Target: a volume per atom of 10.304 Å³ for AlBiO3 (cubic perovskite), tolerance 0.020 Å³. Variable: pressure. Calculations: PET-MAD-S 1.6 in UPET. Only the settings 0, 2, 4, 6 and 8 GPa can be run.

Starting at 0 GPa, the calculation gives 10.583 Å³. Value so far: too high. Known behaviour: pressure lowers the volume per atom. Next setting: 4 GPa, result 10.388 Å³.

A straight line through the last two runs reaches the target at about 5.7 GPa. The nearest available setting is 6 GPa, which gives 10.297 Å³. This satisfies the tolerance, so no further runs are needed. Total: three runs.

The runs are summarized below in the sequence in which they were carried out.

```
pressure (GPa)  volume per atom (Å³)
0                             10.583
4                             10.388
6                             10.297
```